Finding the share of Se replaced by S that gives CdPb3Te2Se2 (R-3m) the volume per atom we want

For CdPb3Te2Se2 (R-3m), we look for the share of Se replaced by S that brings the volume per atom to 28.512 Å³, within 0.070 Å³. Each run uses PET-OMAD-S in UPET. The settings we can actually compute are 0, 33.3, 50, 83.3 and 100 %, and that is the full list.

At 33.3 %, our first calculation gives 28.741 Å³.

That lands above the target. To see which way to go, we run a second time at 0 % and get 29.208 Å³.

A straight line through the last two runs hits the target at about 50 %. The nearest setting we can use is 50 %, and it gives 28.513 Å³.

We now hit 28.512 Å³ within the tolerance, which finishes the search after three runs.

This table collects the runs described above, in the order we did them.

\begin{tabular}{lr}
\hline
share replaced (\%) & volume per atom (Å³) \\
\hline
33.3 & 28.741 \\
0 & 29.208 \\
50 & 28.513 \\
\hline
\end{tabular}